**Finding a target density of states near the Fermi level among crystals that contain nitrogen**

Among 8 crystals that contain nitrogen, I searched for one with a density of states near the Fermi level within 0.01 states/eV per atom of 0.17 states/eV per atom, calculating the candidates one at a time with PBE+D3(BJ) in Quantum ESPRESSO.

The mean atomic mass of each candidate is already known and is listed below.

```
candidate  structure  mean atomic mass (u)
CuSe2C2N2        P-1                  39.1
AlGaP2N4        Pmm2                  26.8
AgSe2N          Imm2                  70.0
GaB3PN3         P3m1                  21.9
MgSe3N           R-3                  55.0
ZnSe3N          C2/m                  63.3
Al2PN          P-4m2                  24.7
InBBiN            Cm                  87.2
```

For crystals that contain nitrogen, earlier results indicate that a higher mean atomic mass mostly goes with a higher density of states near the Fermi level, and I chose the candidates with this in mind.

The first candidate is InBBiN, and its density of states near the Fermi level comes out as 0.34 states/eV per atom. Since the result is too high, the next candidate has a lower mean atomic mass. I chose MgSe3N (55.0 u), which gives 0.17 states/eV per atom. I therefore take this crystal as the answer to the search, after two runs in total.